The goal is a density of 4.753 g/cm³ for Ti2SiGe (P-6m2), within 0.007 g/cm³. We look for the biaxial strain in the (0001) plane that gives it. The runs use r2SCAN in VASP. Nothing between the listed points is computed. The available settings are -2.4, -1.6, -0.8 and 0 %.

The search begins at 0 %, which gives 4.661 g/cm³.

The value came out too low. What we know is that stretching a crystal usually lowers its density. So -1.6 % is the sensible next step. It gives 4.749 g/cm³. That result falls inside the tolerance. The search ends here, with two runs in total.